To find which of 13 crystals of space group I4/mmm has a shear modulus of 167.11 GPa within 6.00 GPa, candidates are calculated singly with PET-OMAD-S in UPET.

For each candidate, the formation energy is known from earlier calculations:

```
candidate  formation energy (eV/atom)
YSc4N5                        -2.0114
V4W3                          -0.0609
CuAgSn                         0.0154
HfTa2C3                       -0.8246
Ca2Sb                         -0.9184
Zr2HfC3                       -0.9574
Ge3Te2S                       -0.1002
Cs2Mg5Sn3                     -0.2550
Ag3BrCl2                      -0.3981
Sc2AlC2                       -0.4574
YAl2GaN4                      -0.9398
Al4Pt                         -0.3628
HfTi2CN2                      -1.5991
```

Among crystals of space group I4/mmm, a higher formation energy has mostly gone with a lower shear modulus in earlier results. The search uses this to pick the next candidate.

For Ge3Te2S, the first candidate, the shear modulus comes out as 34.02 GPa. The result falls short of the target. HfTi2CN2, whose formation energy is lower at -1.5991 eV/atom, follows and gives 167.32 GPa. This is the crystal that was looked for, and the search ends.